## Reaching a target ionisation energy in Zn2AsBr (R3m) by adjusting the thickness of a film with (11-20) faces

The question here is at which thickness of a film with (11-20) faces the ionisation energy of Zn2AsBr (R3m) reaches 5.25 eV, within 0.04 eV. We answer it with WC calculations in GPAW 26.7.0. The atomic positions and cell shapes were relaxed in advance, using LDA. The available settings are limited to 4, 6.1, 8.1 and 10.1 Å.

We start at 10.1 Å and get 4.97 eV.
The value from the first run, made at one end of the range of settings, is too low. The remaining candidates all lie on one side of it. Taking 8.1 Å next, we get 5.26 eV.
The result is close enough to the target, so we are done after two runs.